At which strain along [001] under uniaxial stress does the density of In3Ru (P4_2/mnm) come to 8.501 g/cm³, within a tolerance of 0.009 g/cm³? To answer this, a series of PET-OMAD-S calculations was run in UPET. Calculations are available only at -3, -1.5, 0, +1.5 and +3 %, so the answer can be given only in terms of these settings.

Starting at 0 %, the first run returns 8.404 g/cm³. The value obtained so far is too low, and since stretching a crystal usually lowers its density, the next run was placed at −3 %, which gave 8.498 g/cm³. Since this agrees with the target of 8.501 g/cm³ within the tolerance, no further runs are needed.